Which of 9 films with (111) faces has a surface energy of 0.926 J/m², within 0.080 J/m²? To find out, the surface energy is calculated with MACE-MPA-0 in MACE 0.3.16 for one candidate at a time.

Earlier calculations give the mean nearest-neighbour distance of each candidate, as listed in the following table.

```json
[
  {"candidate": "Cs2MoCl6(111)", "crystal structure": "Fm-3m", "film": "12.2 Å", "mean nearest-neighbour distance (Å)": 2.70},
  {"candidate": "AuBi2(111)", "crystal structure": "fluorite", "film": "4.1 Å", "mean nearest-neighbour distance (Å)": 3.01},
  {"candidate": "AlFe3(111)", "crystal structure": "Cu3Au type", "film": "4.2 Å", "mean nearest-neighbour distance (Å)": 2.46},
  {"candidate": "MnBe3(111)", "crystal structure": "Cu3Au type", "film": "5.6 Å", "mean nearest-neighbour distance (Å)": 2.19},
  {"candidate": "Al3Ir(111)", "crystal structure": "Cu3Au type", "film": "8.9 Å", "mean nearest-neighbour distance (Å)": 2.69},
  {"candidate": "Th3Y(111)", "crystal structure": "Cu3Au type", "film": "11.5 Å", "mean nearest-neighbour distance (Å)": 3.51},
  {"candidate": "Mn(111)", "crystal structure": "fcc", "film": "18.2 Å", "mean nearest-neighbour distance (Å)": 2.50},
  {"candidate": "GaNi3(111)", "crystal structure": "Cu3Au type", "film": "4.1 Å", "mean nearest-neighbour distance (Å)": 2.47},
  {"candidate": "Co3Cu(111)", "crystal structure": "Cu3Au type", "film": "6.1 Å", "mean nearest-neighbour distance (Å)": 2.47}
]
```

Previous results for films with (111) faces indicate that a larger mean nearest-neighbour distance mostly comes with a lower surface energy. Candidates are chosen with this in mind.

1. The first candidate is Cs2MoCl6(111), whose surface energy comes out at 0.046 J/m².
2. Below the target as it is, this result calls for a crystal with a smaller mean nearest-neighbour distance. The choice falls on MnBe3(111), with 2.19 Å, which gives 2.216 J/m².
3. According to a straight line through the two most recent results, the target corresponds to a mean nearest-neighbour distance of about 2.49 Å. Of the crystals not yet calculated, Mn(111), with 2.50 Å, lies nearest, and it gives 2.197 J/m².
4. The result lies above the target. The next candidate therefore has a larger mean nearest-neighbour distance, namely Al3Ir(111) at 2.69 Å, and gives 0.880 J/m².

The crystal sought is therefore this one, found within the tolerance of the target after four runs.